Among 14 films with (100) faces, we look for a minimum direct gap of 2.12 eV within 0.10 eV. Candidates are run one after another, with PBEsol in GPAW 26.7.0. Earlier calculations give the mean nearest-neighbour distance of each candidate. They are listed below.

| candidate | crystal structure | film | mean nearest-neighbour distance (Å) |
|---|---|---|---|
| Al4GaAs5(100) | I-4 | 9.0 Å | 2.491 |
| YNbO4(100) | P2_1 | 5.1 Å | 1.963 |
| Si3GeC2(100) | C2 | 14.9 Å | 1.966 |
| ZnP2(100) | Pna2_1 | 4.6 Å | 2.217 |
| SiGeO4(100) | P-42_1m | 6.5 Å | 1.772 |
| LiCuS2(100) | Pnnm | 11.7 Å | 2.290 |
| BaHfTe3(100) | Pnma | 4.0 Å | 2.894 |
| Zn5Te4Se(100) | Imm2 | 8.5 Å | 2.513 |
| GeO2(100) | Pbcn | 6.5 Å | 1.838 |
| NaAlSi(100) | P4/nmm | 4.1 Å | 2.595 |
| BaCdAsF(100) | P4/nmm | 10.9 Å | 2.624 |
| Cd2PbS3(100) | Imm2 | 4.2 Å | 2.482 |
| SrAlGaSe4(100) | P4/nbm | 7.7 Å | 2.511 |
| Ta2ZnO6(100) | P4_2/mnm | 7.1 Å | 1.891 |

We use a trend from earlier results for films with (100) faces: where the mean nearest-neighbour distance is larger, the minimum direct gap is mostly smaller.

We start with BaCdAsF(100), which gives 0.93 eV.

This is too low, so we pick a crystal with a smaller mean nearest-neighbour distance: ZnP2(100), at 2.217 Å. It gives 1.79 eV.

From the last two results, a straight line gives about 2.061 Å for the mean nearest-neighbour distance. We take Si3GeC2(100) (1.966 Å) and get 0.19 eV.

Si3GeC2(100) goes the wrong way, against the rule of thumb. The mean nearest-neighbour distance alone does not decide the result. Since the result is too low, the next candidate has a smaller mean nearest-neighbour distance: SiGeO4(100), at 1.772 Å, giving 2.98 eV.

Fitting a straight line to the last two results points to about 1.832 Å in mean nearest-neighbour distance. Among those left, GeO2(100) is nearest with 1.838 Å. Its result is 2.10 eV.

This is the crystal we wanted. We stop here.